## Biaxial strain in the (0001) plane as a means of setting the in-plane stress of Co4Si3Ge (R3)

The question taken up next concerns Co4Si3Ge (R3): which biaxial strain in the (0001) plane gives it an in-plane stress of 2.01 GPa, to within 0.50 GPa? It is settled by calculations with SevenNet-0 in SevenNet. Calculations are available at -1.5, -0.75, +0.75 and +1.5 % and at no other settings.

We begin at -1.5 %, where the calculation yields -4.85 GPa.

The value so far is too low. Since more stretching needs more tensile stress, the next setting is +0.75 %, which gives 2.29 GPa.

The target of 2.01 GPa is thereby met within the tolerance, after two runs in all.

An interpolation between the runs places the exact value of 2.01 GPa at about +0.662 %.